Task: find which of 13 point defects in crystals that contain nitrogen had a maximum gap near the Fermi level of 2.7 eV, within 0.1 eV. The maximum gap near the Fermi level was calculated with r2SCAN in GPAW 26.7.0, one candidate at a time.

Values of distance to the site's neighbours from earlier calculations, one per candidate:

| candidate | crystal structure | defect | mean distance to neighbours (Å) |
|---|---|---|---|
| Si3Ge3N8 | P-6 | 12.5% O | 1.9322 |
| Sc3InN4 | I4/mmm | 25% C | 2.3024 |
| Si5GeN8 | Cc | Ce-doped, cell of 28 atoms | 2.1714 |
| YSc2InN4 | P2/m | 25% O | 2.3582 |
| BN | wurtzite | C-doped, cell of 36 atoms | 1.5782 |
| MgSiN2 | Pna2_1 | 25% Sb | 2.0956 |
| Si3N4 | I-43d | C-doped, cell of 28 atoms | 1.8250 |
| Al5GaN6 | P3m1 | 20% Si | 1.8569 |
| Ge2SiN4 | P2_1/m | 12.5% O | 1.9066 |
| Ge3N4 | I-43d | C-doped, cell of 28 atoms | 1.9095 |
| CaCd2C3N6 | C2/m | 16.7% O | 1.2113 |
| AlN | zinc blende | Cd-doped, cell of 54 atoms | 2.1485 |
| SiGe5N8 | Pm | Bi-doped, cell of 28 atoms | 2.1285 |

Previous results for point defects in crystals that contain nitrogen had shown that the maximum gap near the Fermi level was mostly smaller where the distance to the site's neighbours was larger. This was used to pick candidates.

1. The search began with Al5GaN6 with 20% Si. Result: 3.2 eV.
2. Result too high. Moved to a larger distance to the site's neighbours with Si3Ge3N8 with 12.5% O (1.9322 Å): 2.7 eV.

The value fell within the tolerance, so the search ended with this crystal.